### The volume per atom of ThTc2Si2 (I4/mmm) versus the biaxial strain in the (001) plane, and where it meets the target

Which biaxial strain in the (001) plane brings the volume per atom of ThTc2Si2 (I4/mmm) to 17.895 Å³, give or take 0.020 Å³? The calculations below, done with SevenNet-l3i5 in SevenNet, settle it. Settings other than -1.6, -0.8, 0, +0.8 and +1.6 % could not be run, so only those values are covered.

First try: 0 %, which gives 17.942 Å³.

Given that stretching a crystal usually gives it more volume and that the result is too high, -0.8 % is next. That run returned 17.851 Å³. The search ends without a match. Results for -0.8 % and 0 % bracket 17.895 Å³, yet both miss the tolerance. Of the two, -0.8 % is closer (17.851 Å³). A linear estimate puts the target at about -0.41 %.